### Finding the biaxial strain in the (100) plane at which MgZn2O3 (I-4m2) has the required volume per atom

For MgZn2O3 (I-4m2), the biaxial strain in the (100) plane that gives a volume per atom of 11.89 Å³, within 0.01 Å³, is sought here with PBEsol in VASP 6.6.1. Calculations can be carried out only at the following settings: -0.5, 0, +0.5 and +1 %.

The search starts at 0 %, which gives 11.85 Å³. It is known that stretching a crystal usually gives it more volume. With the current value too low, the search moves to +1 %, and the run returns 11.98 Å³.

The last two runs, joined by a straight line, put the target near +0.31 %. +0.5 % is the closest available setting and gives 11.91 Å³. The search ends without a match. Settings 0 % and +0.5 % are neighbours, and their results bracket the target of 11.89 Å³, yet both fall outside the tolerance. Of the two, +0.5 % comes closest at 11.91 Å³. Linear interpolation places the target at about +0.33 %.